## Searching among films with (010) faces that contain selenium for a crystal with a prescribed ionisation energy

In this protocol the ionisation energy of 10 films with (010) faces that contain selenium is calculated one crystal after the other with PBEsol in GPAW until one of them reaches 4.8 eV within 0.1 eV.

Earlier calculations provide the mean nearest-neighbour distance for every candidate, and these values are collected in the table below.

```
candidate         crystal structure    film  mean nearest-neighbour distance (Å)
GaCuTeSe(010)                    Cc   4.1 Å                               2.3986
Sc2GeTe2Se2(010)               Imm2   8.6 Å                               2.6580
Zn2BeSeS2(010)                 Imm2  22.2 Å                               2.1888
NaLiY2Se4(010)                 C2/m   4.1 Å                               2.6391
Mg2SeS(010)                    Pmmn   5.3 Å                               2.5724
LiAsSe2(010)                     Cc   5.4 Å                               2.4364
PdSeS(010)               P2_12_12_1   5.8 Å                               2.2722
GeSnTeSe(010)                    Cm   6.3 Å                               2.6463
Na3AlGeSe(010)                 Ima2  13.8 Å                               2.7537
Hg6Te5Se(010)                    Cm   6.8 Å                               2.7277
```

Among films with (010) faces that contain selenium, a larger mean nearest-neighbour distance has in earlier results mostly gone together with a lower ionisation energy. The search uses this to decide which candidate to try.

1. The search starts with Zn2BeSeS2(010), whose ionisation energy is calculated to be 5.8 eV.
2. This is too high, so the next candidate should have a larger mean nearest-neighbour distance. We choose GaCuTeSe(010), whose mean nearest-neighbour distance is 2.3986 Å, and obtain 5.3 eV.
3. From the last two results on a straight line, the target lies at about 2.6084 Å in mean nearest-neighbour distance. The run on NaLiY2Se4(010) (2.6391 Å) gives 5.5 eV.
4. The result for NaLiY2Se4(010) moved away from the target, contrary to the rule of thumb, so the mean nearest-neighbour distance is evidently not the only factor. The search continues nonetheless. Because the last result is too high, we move to Na3AlGeSe(010), whose mean nearest-neighbour distance of 2.7537 Å is larger. The calculation yields 2.6 eV.
5. By a straight line through the last two results, the target lies near a mean nearest-neighbour distance of 2.6668 Å. Sc2GeTe2Se2(010) comes closest among the rest (2.6580 Å) and gives 4.8 eV.

That agrees with the target of 4.8 eV closely enough, so this is the crystal in question, and the search stops.